This section searches for the thickness of a film with (10-10) faces that gives Ta2AlC (P6_3/mmc) a surface energy of 2.978 J/m², within 0.020 J/m², using PBEsol in the unnamed code. Only the settings 5.3, 8, 10.6 and 13.3 Å can be used for runs.

The first run, at 10.6 Å, gives 3.288 J/m². The value is too high. With only one run we cannot tell the direction, so we try 13.3 Å next and get 3.293 J/m².

The last step went the wrong way, so the next run is at 5.3 Å, on the other side. It gives 2.986 J/m². Since this is close enough to 2.978 J/m², within the tolerance, no further runs are needed. The search took three runs in total.

All runs described so far are summarized below, listed in the order they were performed.

```
thickness (Å)  surface energy (J/m²)
10.6                           3.288
13.3                           3.293
5.3                            2.986
```